Question for this entry: at which biaxial strain in the (100) plane does the in-plane stress of CoNiGe2 (Pmc2_1) come to 0.7 GPa (within 0.1 GPa)? I answer it with PET-OMat-S runs in UPET 0.3.1. I can only run the calculations at -1.5, -0.75, +0.75 and +1.5 %.

Starting at +1.5 %, I get 1.5 GPa. Result is too high. From physics, more stretching needs more tensile stress. Next I ran −0.75 %, and it gave −0.8 GPa. A straight line through the last two runs reaches the target at about +0.72 %. The nearest setting available is +0.75 %, which gives 0.7 GPa. Good enough: the result is within tolerance, and I made three runs in total.